The task is to find, among 15 crystals of space group P4/mmm, a crystal whose longitudinal speed of sound lies within 0.200 km/s of 6.403 km/s. Candidates are calculated one after the other with SevenNet-l3i5 in SevenNet 0.13.0.

The table below collects the mean nearest-neighbour distance of the candidates, as found in earlier calculations.

```
candidate  mean nearest-neighbour distance (Å)
SrZrAl2O6                               2.0003
MnCrS2                                  2.5240
Ba2NbRuO6                               2.1882
Sc2V2CuIr                               2.7102
GeSnSe2                                 2.9437
ScAlN2                                  2.1679
Ni5Pd2Pt                                2.5827
RbLaHf2S6                               2.6727
ScAlAs2                                 2.7013
Ba2YNbO6                                2.2482
KRu2BiO6                                2.1309
Ce3ZrO8                                 2.3194
LaAl2BiO6                               2.0591
ScAlP2                                  2.5885
ScAlSb2                                 2.9301
```

Since earlier results for crystals of space group P4/mmm show that those with a larger mean nearest-neighbour distance mostly have a lower longitudinal speed of sound, the mean nearest-neighbour distance of each candidate offered a guide to where its longitudinal speed of sound would lie.

The first candidate is Ni5Pd2Pt, and its longitudinal speed of sound comes out as 4.868 km/s. The result is too low. Turning to a smaller mean nearest-neighbour distance, the next candidate is Ba2YNbO6 (2.2482 Å), which gives 6.219 km/s. This is the crystal sought, since its result meets the target of 6.403 km/s.